I want to know at what biaxial strain in the (001) plane the strain normal to the plane of ZrTiCrN3 (Imm2) comes to 1.307 %, within 0.300 %, and I determine this from SevenNet-0 calculations run in SevenNet. My runs are limited to -2, -1, +1 and +2 %.

At +1 % the result is −1.156 %. The value so far is too low. Since a crystal that is stretched in a plane usually gets thinner across it, I moved to −2 %, which gave 2.700 %.

A linear estimate from the last two points puts the target near −0.9 %. I ran the closest setting, −1 %, and got 1.266 %. The result is within tolerance of the target, so no further runs are needed. Total: three runs.